### Locating the pressure that yields a desired band gap for Cs2SnCl6 (Fm-3m)

For Cs2SnCl6 (Fm-3m), we vary the pressure until the band gap matches 2.171 eV to within 0.030 eV, calculated with LDA in CP2K 2026.2. Prior relaxation of the structures used PBEsol. Calculations are available only at 0, 1.5, 3, 4.5 and 6 GPa.

The first run, at 0 GPa, gives 2.388 eV. The first run used a setting at one end of the available range and gave a value above the target, so only settings on one side remain. The next run, at 3 GPa, gives 2.037 eV. From a straight line through the last two runs, the target lies near 1.9 GPa. Running at the nearest setting, 1.5 GPa, yields 2.175 eV. This value falls inside the tolerance, which concludes the search.